The task is to find the biaxial strain in the (001) plane that gives AlGa2InPN3 (Pm) a mean nearest-neighbour distance of 1.994 Å, to within 0.001 Å. The runs use r2SCAN in VASP. Calculations are available only at the following settings: -3, -2, -1 and 0 %.

We start at 0 % and obtain 2.014 Å. So far the result is too high. It is known that stretching a crystal usually moves its atoms apart. The search therefore continues with -1 % and obtains 2.008 Å.

The last two runs, joined by a straight line, point to about -3.3 %. The run at -3 %, the nearest setting, gives 1.995 Å. Here the result meets the tolerance, and the search ends.